# A chosen volume per atom sought among crystals of space group P4_2/nmc

Target: a volume per atom of 13.96 Å³ within 1.00 Å³, among 10 crystals of space group P4_2/nmc. Each candidate is calculated in turn with PBE in the unnamed code. Known mean atomic mass of each candidate:

| candidate | mean atomic mass (u) |
|---|---|
| HfB2 | 66.7 |
| PbO2 | 79.7 |
| Pb2H | 138.5 |
| ZrO2 | 41.1 |
| TeO4 | 38.3 |
| SnO2 | 50.2 |
| BiBr2 | 122.9 |
| YZr2 | 90.5 |
| Bi2Te | 181.9 |
| SiSb2 | 90.5 |

Previous results for crystals of space group P4_2/nmc mostly pair a higher mean atomic mass with a larger volume per atom, and candidates are chosen accordingly. Bi2Te first. Its volume per atom comes out as 37.41 Å³. The result is too high, which points to a lower mean atomic mass. The next candidate is therefore YZr2, with a mean atomic mass of 90.5 u, and it gives 28.81 Å³. Above the target, so a lower mean atomic mass is tried next. TeO4, at 38.3 u, gives 10.98 Å³. The last two results, joined linearly, point to a mean atomic mass of about 47.0 u. Of those left, SnO2 is closest (50.2 u). Result 11.90 Å³. Linear estimate: mean atomic mass of about 76.8 u. Closest remaining candidate PbO2 (79.7 u) gives 13.70 Å³. This crystal is the one looked for, and the search ends here.